## Searching crystals of two elements for a given minimum direct gap

Among 13 crystals of two elements, one is sought whose minimum direct gap is 1.2 eV, within 0.2 eV. Each candidate is calculated in turn, using PBE+U in VASP 6.6.1.

The candidates and their known values of mean atomic mass are shown below.

| candidate | structure | mean atomic mass (u) |
|---|---|---|
| MgSe | zinc blende | 52 |
| PbSe | zinc blende | 143 |
| CaF2 | rutile | 26 |
| SiO2 | P6_222 | 20 |
| CoF2 | rutile | 32 |
| CuCl | zinc blende | 49 |
| SiO2 | P4_2/mnm | 20 |
| CuI | zinc blende | 95 |
| CuBr | zinc blende | 72 |
| ZnTe | zinc blende | 96 |
| SnO2 | P6_222 | 50 |
| ZrO2 | P4_2/nmc | 41 |
| V2O5 | R-3m | 26 |

The choice is guided by earlier results. For crystals of two elements, those with a higher mean atomic mass mostly show a smaller minimum direct gap.

The search begins with SiO2 (P4_2/mnm), which gives 5.0 eV.

This is too high. So the next candidate should have a higher mean atomic mass. It is ZnTe, with a mean atomic mass of 96 u. It gives 1.3 eV.

The value is close enough to 1.2 eV. This crystal is therefore the answer.